Calculations with r2SCAN in GPAW are used, one candidate at a time, to find which of 15 crystals of space group P3m1 reaches a Young's modulus of 60.1 GPa, allowing 4.0 GPa. For each candidate the formation energy is already known from earlier calculations, and these values are collected in the following table.

| candidate | formation energy (eV/atom) |
|---|---|
| Si5Sn | 0.107 |
| Cd2TeSe | -0.641 |
| Zn2Hg2SeS3 | -0.563 |
| MgHg2S3 | -0.719 |
| ZnHgSe2 | -0.530 |
| Pb3TeSeS | -0.604 |
| GaInAs2 | -0.387 |
| In3SbP2 | -0.287 |
| ZnCdTe2 | -0.543 |
| Si5Ge | 0.009 |
| SiGe | 0.034 |
| Al3SbP2 | -0.517 |
| AlGa2SbAs2 | -0.367 |
| AlGaInSb3 | -0.239 |
| AlInAsP | -0.499 |

Within crystals of space group P3m1, previous results suggest that a higher formation energy usually comes with a higher Young's modulus, so the formation energy serves as a guide.

1. The calculation for SiGe, the first candidate, yields a Young's modulus of 150.3 GPa.
2. To bring the result down, a crystal with a lower formation energy is needed, and Zn2Hg2SeS3, with a formation energy of -0.563 eV/atom, gives 57.5 GPa.

This meets the target of 60.1 GPa within the tolerance, so this crystal is the match, after two runs.